## How the biaxial strain in the (001) plane was adjusted to set the band gap of Ba2HfTiO6 (Pmm2)

We searched for the biaxial strain in the (001) plane at which Ba2HfTiO6 (Pmm2) had a band gap of 2.246 eV, allowing a deviation of 0.010 eV. All runs used LDA in VASP. We restricted ourselves to -1.2, 0, +1.2 and +2.4 %, because no calculations could be carried out at any other setting.

We began with a run at 0 %, which gave 2.270 eV.

We were above the target and did not yet know the direction, so we tested +1.2 %. The result was 2.207 eV.

The search ended without a setting that worked. The target of 2.246 eV lay between the results for 0 % and +1.2 %, which were neighbours among the available settings, but neither result was within the tolerance. The closer one was 0 %, with 2.270 eV. A straight line between the two results reached the target at about +0.5 %.